Using LDA in Quantum ESPRESSO, we search for the number of layers that gives CdCl2 (R-3m) a minimum direct gap of 3.697 eV, within 0.020 eV. The crystal structures had been relaxed with PBE+D3(BJ) before these calculations. Calculations were possible only at 1, 2, 3 and 4 layers.

Starting with 2 layers, we get 3.453 eV. This is too low, but a single point does not show the direction, so we make a second run at 1 layer. The result is 3.691 eV. Since the result now agrees with the target within the tolerance, no further runs are needed.